For AlMoB (Cmcm), we search for the pressure that gives a lattice parameter c of 3.093 Å within 0.004 Å. The calculations use r2SCAN in VASP. Calculations are possible at 0, 5, 10 and 15 GPa and at no intermediate or further settings.

We start at 5 GPa and obtain 3.080 Å. The current result is too low. It is known that pressure usually shortens the lattice parameters. The search accordingly steps to 0 GPa, where the value becomes 3.100 Å. Since 0 GPa and 5 GPa are adjacent settings whose results lie on either side of 3.093 Å, and neither lies within the tolerance, the search stops here. It reports 0 GPa as the closest, with 3.100 Å, and estimates from a straight line that the target corresponds to about 1.8 GPa.